This search covers 10 crystals that contain niobium and targets a density of 7.0 g/cm³ within 0.2 g/cm³. The density is calculated for each candidate in turn, with PBEsol in the unnamed code.

We list the known mean atomic mass for each candidate here.

<table>
<tr><th>candidate</th><th>mean atomic mass (u)</th></tr>
<tr><td>NbWO4 (I-4m2)</td><td>56.8</td></tr>
<tr><td>Sr2ScNbO6 (Fm-3m)</td><td>40.9</td></tr>
<tr><td>Nb4AsP3 (C2)</td><td>67.4</td></tr>
<tr><td>NbV2Si6 (C222)</td><td>40.4</td></tr>
<tr><td>TaNb3P4 (R-3m)</td><td>72.9</td></tr>
<tr><td>TaNbSe5 (P1)</td><td>95.5</td></tr>
<tr><td>Nb3Ag (Cmmm)</td><td>96.6</td></tr>
<tr><td>NbVB (P3m1)</td><td>51.6</td></tr>
<tr><td>TaNb5Co4Cu2 (I4/mmm)</td><td>84.0</td></tr>
<tr><td>NbO2 (P4_2/mnm)</td><td>41.6</td></tr>
</table>

For crystals that contain niobium, earlier results suggest that the density is mostly higher where the mean atomic mass is higher, and the search follows this trend. Our first calculation, for NbV2Si6, yields 5.1 g/cm³. The result is below the target. Next is Nb4AsP3, with a higher mean atomic mass of 67.4 u, giving 7.0 g/cm³. The target is met by Nb4AsP3, with 7.0 g/cm³, after two runs.